Among 15 crystals of space group I-42d, one is to be found whose density equals 4.201 g/cm³ within a tolerance of 0.090 g/cm³. The candidates are calculated one after another, with MACE-MPA-0 in MACE 0.3.16.

The mean atomic mass of each candidate is already known and is listed below.

| candidate | mean atomic mass (u) |
|---|---|
| Ge2SiN4 | 33 |
| MgSnN2 | 43 |
| MgSnAs2 | 73 |
| CuBS2 | 35 |
| RbPH2O4 | 23 |
| ZnGeP2 | 50 |
| InAgSe2 | 95 |
| InCuTe2 | 108 |
| CdSiAs2 | 73 |
| LiInTe2 | 94 |
| MgSnP2 | 51 |
| Mg2TeSe | 64 |
| AgGaS2 | 60 |
| Si2GeN4 | 26 |
| AuBS2 | 68 |

Earlier results for crystals of space group I-42d show that those with a higher mean atomic mass mostly have a higher density. This is used to guide the choice of the next candidate. A first calculation is made for InAgSe2, giving 5.421 g/cm³. The value lies above the target. A candidate with a lower mean atomic mass is therefore needed, and Mg2TeSe, with 64 u, is calculated, giving 3.491 g/cm³. As the result is too low, MgSnAs2 is taken next, its mean atomic mass of 73 u being higher. The calculation gives 4.274 g/cm³. This crystal meets the target within the tolerance, and no further candidates are examined after three runs.